### Solving for the share of Se replaced by Te at which Cd2SeS (P3m1) reaches a target lattice parameter a

Task: find the share of Se replaced by Te that brings the lattice parameter a of Cd2SeS (P3m1) to 4.437 Å. The result may deviate by 0.007 Å. We compute with PET-OMat-S in UPET. The search is limited to the settings 0, 33.3, 66.7 and 100 %.

We start at 0 %. The result is 4.297 Å. An extreme setting was tried first. The value there is too low. Only one direction is left open. Setting 33.3 % is run next. It yields 4.343 Å. This moved toward the target but did not reach it. The next setting is 66.7 %, beyond the last. It yields 4.390 Å. The value moved toward the target but fell short of it. We go further, to 100 %. The result is 4.436 Å. This matches the target of 4.437 Å within the tolerance. The search ends after four runs.